For YAlO3 (R-3c), we look for the shear strain between [0001] and [1-100] that brings the band gap to 4.94 eV, allowing a tolerance of 0.01 eV. Each run is a PBE calculation in Quantum ESPRESSO 7.5. Only the following settings can be computed: 0, +1.12, +2.25 and +3.38 %.

At 0 %, the first calculation yields 5.07 eV. Too high at the first, end-of-range setting. That leaves settings on one side only. The next, +1.12 %, gives 5.01 eV. Fitting a straight line to the last two points, we expect the target at roughly +2.4 %. The closest available choice, +2.25 %, yields 4.95 eV. This value is close enough to the target, so the search is finished.